For MgGeO2 (P4mm), the pressure is varied until the minimum direct gap reaches 2.002 eV, within 0.010 eV. Each value comes from LDA in Quantum ESPRESSO. Structures come from an earlier relaxation with rev-vdW-DF2. The calculations can be run at 0, 1.5, 3 and 6 GPa and at no other settings.

At 0 GPa, the calculation gives 2.093 eV. 3 GPa is tried next and gives 1.924 eV. It was the only direction left, because the first run used an extreme setting and its value was too high. A linear estimate from the last two points puts the target near 1.6 GPa. We run at 1.5 GPa, the closest setting, and get 1.998 eV. That is close enough to the target of 2.002 eV, and no further runs are needed.